Question: at which pressure does the band gap of Si9Ge (Cm) reach 0.394 eV, within 0.006 eV? Calculations with PBEsol in GPAW 26.7.0 are used to find out. Calculations are limited to 0, 1.5, 3 and 6 GPa.

At 0 GPa the result is 0.450 eV. With the first run at the end of the range and the result too high, the search can only go one way. 1.5 GPa comes next and gives 0.425 eV. A straight line through the last two runs reaches the target at about 3.4 GPa. The nearest available setting is 3 GPa, which gives 0.397 eV. Target reached, and the search ends after three runs.